Density of CsSnBrCl2 (P4/mmm) as a function of biaxial strain in the (001) plane

This section finds, by PET-OMAD-S calculations in UPET, the biaxial strain in the (001) plane at which the density of CsSnBrCl2 (P4/mmm) comes within 0.009 g/cm³ of 3.694 g/cm³. Calculations are available only at 0, +1, +2 and +3 %.

An initial calculation at 0 % gives 3.823 g/cm³.

The result is too high. The next setting, +2 %, was taken on the side indicated by the fact that stretching a crystal usually lowers its density. It gave 3.696 g/cm³.

The deviation from the target 3.694 g/cm³ is within the tolerance, so the search stops here.